The question is which of 11 films that contain indium has a surface energy of 0.817 J/m², within 0.070 J/m². To answer it, the surface energy is calculated with PET-OMat-S+D3(BJ) in UPET 0.3.1, one candidate after the other. Earlier calculations give the mean nearest-neighbour distance for every candidate, as shown in the table.

```
candidate          crystal structure    film  mean nearest-neighbour distance (Å)
In4AsP2N(11-20)                  R3m   8.2 Å                                 2.40
Al3InAs4(010)                     Cm   8.2 Å                                 2.47
AlIn3P4(11-20)                  P3m1   8.1 Å                                 2.46
Y2Sc2InN5(100)                  C2/m   9.4 Å                                 2.17
YSc3InN5(110)                   I4mm   6.9 Å                                 2.22
Al2InP3(100)                   I-4m2   7.9 Å                                 2.38
ScInN2(100)                     C2/m   4.8 Å                                 2.10
Al3In2AsP4(11-20)                R3m   8.0 Å                                 2.39
InSb(11-20)                 wurtzite   4.6 Å                                 2.82
In5SbP4(11-20)                   R3m   8.5 Å                                 2.57
InAs(110)                zinc blende  17.2 Å                                 2.64
```

Earlier results indicate that, for films that contain indium, the surface energy is mostly lower where the mean nearest-neighbour distance is larger. The choice of candidates follows this pattern. The search begins with Al2InP3(100). Its surface energy is 1.018 J/m². This is too high, so a crystal with a larger mean nearest-neighbour distance is tried next: AlIn3P4(11-20), whose mean nearest-neighbour distance is 2.46 Å. It gives 0.768 J/m². This is the crystal that was sought, and no further candidates need to be checked.